Find the strain along [001] under uniaxial stress at which PtMo (Pmma) has a volume per atom of 15.21 Å³, within 0.01 Å³. The runs use r2SCAN in the unnamed code. The available settings are limited to -1, -0.5, 0, +0.5 and +1 %.

We begin at 0 % and obtain 15.13 Å³. The value is too low. We know that stretching a crystal usually gives it more volume, so +1 % is the setting to try, and it yields 15.21 Å³. This lies within the tolerance, so the search ends after two runs.